At what biaxial strain in the (001) plane does the minimum direct gap of Ru2Si3 (P-4c2) come to 0.79 eV? A result within 0.01 eV is accepted, and each run is made with HSE06@PBE in GPAW. Before the values were computed, the structures were relaxed with PBEsol. Only a limited set of settings is available for the calculations, namely -0.75, 0, +0.75 and +1.5 %.

A first run is made at +1.5 %, and a value of 0.69 eV is obtained. At the first setting, which lies at one end of those available, the value is too low. It follows that the next candidate is +0.75 %. This run gives 0.74 eV.

Drawing a straight line through the two most recent results places the target at about 0.00 %. The calculation is carried out at 0 %, the setting closest to this, giving 0.80 eV. The target of 0.79 eV is thus met at 0 %, where 0.80 eV is obtained. In all, three runs were needed.